Target mean nearest-neighbour distance for Cd4SiGeO8 (P2/m): search over biaxial strain in the (010) plane

The aim is to find the biaxial strain in the (010) plane at which Cd4SiGeO8 (P2/m) has a mean nearest-neighbour distance of 1.9842 Å, to within 0.0010 Å. Calculations use PET-MAD-S 1.6 in UPET. The available runs cover 0, +0.8, +1.6 and +2.4 % and no other settings.

We start at 0 % and obtain 1.9751 Å.

Setting +0.8 % is tried next and gives 1.9845 Å. The choice follows from the last result being too low, since stretching a crystal usually moves its atoms apart.

With this, the target is met and the search is complete.

The runs suggest that exactly 1.9842 Å corresponds to about +0.774 %.